# How the biaxial strain in the (0001) plane must be set to reach the wanted in-plane stress in LaSb5O12 (R-3m)

Problem: at which biaxial strain in the (0001) plane does the in-plane stress of LaSb5O12 (R-3m) reach −5.19 GPa, to within 0.40 GPa? This is answered by calculations with CHGNet 0.3.0+D3(BJ) in the chgnet package. Calculations can only be run at the following settings: -2.4, -1.2, +1.2 and +2.4 %.

Run 1 at +2.4 %: 3.85 GPa.

So far the result is too high, and more stretching needs more tensile stress. This points to +1.2 %, where we obtain 2.11 GPa.

Linearly, the target would lie at about −3.8 %. The closest setting available is −2.4 %. It gives −5.00 GPa.

This is within the tolerance of the target, so the search ends here.